At what biaxial strain in the (001) plane does HfTiSiC (Pmn2_1) reach an in-plane stress of 4.432 GPa, to within 0.800 GPa? Calculations with SCAN in VASP 6.6.1 can settle this. The choice is limited to -2.4, -1.2, +1.2 and +2.4 %, so any answer has to be one of those.

A first calculation at +2.4 % comes out at 6.911 GPa. At this point the result is too high. The physics helps here: more stretching needs more tensile stress. So +1.2 % is the sensible next step, and it returns 4.241 GPa. That is within the tolerance, so the search stops here. Interpolated between the runs, the setting for exactly 4.432 GPa is about +1.29 %.